I look for a density of 3.51 g/cm³, within 0.09 g/cm³, among 8 crystals of space group P6_3/m. The calculations are done with PBE in CP2K 2026.2, one crystal at a time. For every candidate the mean atomic mass is known in advance, as the following table shows.

<table>
<tr><th>candidate</th><th>mean atomic mass (u)</th></tr>
<tr><td>LaCl3</td><td>61.31</td></tr>
<tr><td>Ge3P4</td><td>48.83</td></tr>
<tr><td>V3Te4</td><td>94.75</td></tr>
<tr><td>Si3N4</td><td>20.04</td></tr>
<tr><td>Ge3As4</td><td>73.94</td></tr>
<tr><td>Sb3Te4</td><td>125.10</td></tr>
<tr><td>Ge3N4</td><td>39.13</td></tr>
<tr><td>Si3As4</td><td>54.85</td></tr>
</table>

Within crystals of space group P6_3/m, earlier results point to a trend: the mean atomic mass and the density mostly increase together. I choose the next candidate with this in mind.

For Ge3As4, the first candidate, I find 4.40 g/cm³. Too high, then. I move to Ge3P4, whose mean atomic mass is lower at 48.83 u, and get 3.32 g/cm³. A linear estimate from the last two runs gives a mean atomic mass of about 53.25 u. The closest candidate still available is Si3As4, at 54.85 u, and it comes out at 3.55 g/cm³. That meets the target 3.51 g/cm³ within the tolerance, so the search ends with this crystal.